Looking for the right formation energy among crystals that contain zirconium

Out of 10 crystals that contain zirconium, which one has a formation energy of -1.12 eV/atom, within 0.04 eV/atom? We calculate formation energy one candidate at a time with PBE+D3(BJ) in the unnamed plane-wave code.

Let's start from what we have: the mean nearest-neighbour distance of every candidate, known from earlier calculations.

```
candidate           mean nearest-neighbour distance (Å)
ZrHfTiN3 (P3m1)                                   2.196
SrZrBr2O2 (P4mm)                                  2.493
Zr2TeSe2S (P3m1)                                  2.688
YZrCl2 (R3m)                                      2.687
Zr2CdHgP3Cl3 (Cm)                                 2.572
ZrSe2 (CdI2 type)                                 2.684
Zr4Te3Se3S2 (P3m1)                                2.703
ZrHf2VSe8 (P-3m1)                                 2.631
ZrHf2PtS8 (P-1)                                   2.477
ZrTe2 (Cmc2_1)                                    2.886
```

So to pick the next candidate, we lean on what earlier results show for crystals that contain zirconium: those with a larger mean nearest-neighbour distance mostly have a higher formation energy.

We begin with ZrTe2 and get a formation energy of -0.87 eV/atom. Since the result is above the target, we pick Zr4Te3Se3S2 with its smaller mean nearest-neighbour distance of 2.703 Å. That gives -1.11 eV/atom. So this is the crystal we were looking for.